The question addressed here is at which biaxial strain in the (001) plane the volume per atom of LiAg3O2 (Ibam) reaches 13.81 Å³, within 0.03 Å³, and calculations with SevenNet 0.13.0 at the SevenNet-l3i5+D3(BJ) level are used to answer it. It should be kept in mind that the available settings are limited to -1, 0, +1 and +2 %.

Starting at +2 %, one obtains 14.36 Å³. The result so far was too high, and since stretching a crystal usually gives it more volume, the next run used +1 %, which gave 14.17 Å³. Drawing a straight line through the last two points suggests roughly −0.9 %, so the run is made at the nearest setting, −1 %, which yields 13.81 Å³. This lies within the tolerance, and the search ended there.

The runs described above are collected in the following table in the order in which they were carried out.

| strain (%) | volume per atom (Å³) |
|---|---|
| 2 | 14.36 |
| 1 | 14.17 |
| −1 | 13.81 |